This search looks for the share of In replaced by Ga at which the Young's modulus of InAs (zinc blende) equals 68.68 GPa, to within 0.70 GPa. All runs are done with PET-OMat-S in UPET. The search is limited to the settings 0, 25, 50, 75 and 100 %, since runs are possible there and nowhere else.

At 0 %, the first value is 66.88 GPa.
The first run used a setting at one end of the range, and its result was too low. Only settings on one side of it remain. The next run uses 25 % and gives 68.70 GPa.
This result is close enough to the target, so no further run is needed.